The lattice parameter a of ZrHf3S8 (P2/m) depends on the share of Hf replaced by Ti. Target: 6.173 Å, tolerance 0.010 Å. Each run is an LDA calculation in SIESTA. Runs are possible at 0, 33.3, 66.7 and 100 % only.

Start at 66.7 %. Result: 5.992 Å. Too low, and one point cannot show the trend. Second run at 0 %: 6.170 Å. That meets the target of 6.173 Å within the tolerance. No further runs are needed.